The runs below search 13 crystals that contain titanium for one with a volume per atom of 10.02 Å³, within 0.50 Å³. Candidates are taken in turn, and each is calculated with optB88-vdW in CP2K. The known mean atomic masses of the candidates are given in the table that follows.

```
candidate   structure  mean atomic mass (u)
TiPd             Pmma                  77.1
Sr2TiNbO6      P4/mmm                  41.2
ZrHfTi2Se8       P2/m                  83.1
BaTiO3           P4mm                  46.6
ZrHfTi6N8        P2/m                  41.8
Hf3Ti2WN6        C2/m                  74.9
CaLa2Ti         P-3m1                  91.4
TiTe          WC type                  87.7
Ti7SiC8          P3m1                  28.7
TiGe2            Cmcm                  64.4
TiS           WC type                  40.0
Hf3Ti2MoN6       C2/m                  67.6
TiZnO3            R-3                  32.2
```

Earlier results for crystals that contain titanium show that those with a higher mean atomic mass mostly have a larger volume per atom, and this guided the choice of candidates.

Calculating TiGe2 first yields a volume per atom of 16.98 Å³. Being above the target, this calls for a lower mean atomic mass. The next candidate is therefore ZrHfTi6N8, whose mean atomic mass of 41.8 u leads to 10.21 Å³. This crystal is therefore the one the search was looking for, found after two runs.